What biaxial strain in the (0001) plane puts the mean nearest-neighbour distance of ZrSn3S8 (R-3m) at 2.5632 Å? Within 0.0020 Å is good enough. We try settings one by one with PBEsol in GPAW 26.7.0. We can't pick any setting we like. We can run at -1.5, 0, +1.5 and +3 %, and only there.

At 0 %, the result is 2.5685 Å. That's our starting point.

Our value is too high. Because stretching a crystal usually moves its atoms apart, the next step is -1.5 %. It gives 2.5589 Å. -1.5 % and 0 % are neighbours. The target of 2.5632 Å lies between their results. Neither result is within the tolerance, though. The closest is -1.5 %, with 2.5589 Å. A straight line between the two reaches 2.5632 Å at about -0.8 %.